The minimum direct gap of Si3N4 (P6_3/m) is to be brought to 4.337 eV, within 0.008 eV. The required biaxial strain in the (0001) plane is found by runs with PBEsol, done in VASP. The runs are limited to -1, -0.5, 0, +0.5 and +1 %.

The starting point is 0 %. There, 4.380 eV is found. The value is too high. Which way to go cannot be told from one run. A second run at -1 % gives 4.289 eV. A straight line through the last two results points to about -0.47 %. The closest available setting, -0.5 %, gives 4.337 eV. The tolerance is met, so no further runs are needed.